For Na4B2O5 (C2/c), the question is which biaxial strain in the (100) plane yields a minimum direct gap of 3.41 eV, within 0.02 eV. The answer is sought through LDA calculations performed with CP2K 2026.2. The structures used here are those obtained from an earlier relaxation with PBE. The admissible settings are limited to -1, 0, +1 and +2 %.

The first run, at 0 %, gives 3.47 eV. A second run is needed to find the direction, the first value being too high. It is made at +2 % and gives 3.30 eV. A straight line through the last two runs reaches the target at about +0.7 %. The nearest available setting, +1 %, gives 3.38 eV. The results for the adjacent settings 0 % and +1 % enclose the target of 3.41 eV, yet both lie outside the tolerance. The search thus ends without a match. The better of the two is +1 %, at 3.38 eV. Linear interpolation between the results indicates a crossing at about +0.7 %.

The runs described above are collected in the table that follows, ordered as they were performed.

\begin{tabular}{lr}
\hline
strain (\%) & minimum direct gap (eV) \\
\hline
0 & 3.47 \\
2 & 3.30 \\
1 & 3.38 \\
\hline
\end{tabular}